The task is to find the biaxial strain in the (001) plane at which NbO2 (I4_1/amd) has a mean nearest-neighbour distance of 1.9753 Å, to within 0.0060 Å. Calculations with PBEsol, performed in VASP, provide the answer. Runs are available at -3, -1.5, 0, +1.5 and +3 % and at no other settings.

The first run, at 0 %, gives 2.0014 Å. Because the current value is too high and stretching a crystal usually moves its atoms apart, the setting is moved accordingly. The run at -1.5 % gives 1.9713 Å. This agrees with the target of 1.9753 Å within the tolerance, which concludes the search after two runs.